For Ge3SnSe2S2 (Pm), the band gap should be 1.56 eV, within 0.02 eV. Which biaxial strain in the (001) plane gives this? HSE06@PBE calculations in GPAW are used to find out. All structures had been relaxed with rev-vdW-DF2 first. That is a different method from the one used here. We can run the calculation at -1.5, 0, +1.5 and +3 % only.

First run: 0 %. Result: 1.29 eV.

The value is below the target. The direction is not yet known. A second run at +3 % gives 1.57 eV.

That is close enough. The search took two runs.

Interpolation between the runs puts exactly 1.56 eV at about +2.89 %.